This section locates, by PBEsol calculations in VASP, the pressure for which the maximum zone-centre phonon frequency without LO shift of BaTiO3 (P4mm) equals 508.02 cm⁻¹ within 0.90 cm⁻¹. Calculations are available only at 0, 2, 4 and 8 GPa.

At 0 GPa, the first calculation yields 522.58 cm⁻¹. The first run sat at the edge of the available settings and exceeded the target. The search therefore moved inward to 2 GPa, where the result was 513.59 cm⁻¹. From the last two runs, a linear estimate puts the target at about 3.2 GPa. The closest available setting is 4 GPa, which gives 507.86 cm⁻¹. With this, the search for 508.02 cm⁻¹ is complete after three runs.